Goal: a Young's modulus of 117 GPa for LuZrAu4 (C2/m), within 2 GPa, by adjusting the share of Au replaced by Pt. Calculations: SevenNet-l3i5, SevenNet. The only settings available for runs are 25, 50, 75 and 100 %.

At 100 % the result is 133 GPa. The next run uses 75 % and gives 125 GPa. I chose it because the first run, made at the extreme setting, gave a result that was too high, so only settings on one side were left. From a linear estimate over the last two runs, the target should be near 50 %. The nearest setting I can use is 50 %: 116 GPa. That is within the tolerance, so the search ends here.